**Finding the share of S replaced by Se that gives ReWS4 (single layer) a set film height**

Goal: a film height of 3.125 Å ± 0.020 Å for ReWS4 (single layer), by varying the share of S replaced by Se. Calculations: r2SCAN, VASP 6.6.1. The available settings are 0, 25, 50, 75 and 100 %, and no others.

First, at 50 %, the result is 3.424 Å.

Too high, but which way to go is not yet known. At 75 %: 3.513 Å.

Wrong direction, so the next run goes to the other side, at 0 %: 3.136 Å.

The target of 3.125 Å is met within the tolerance, and the search stops here.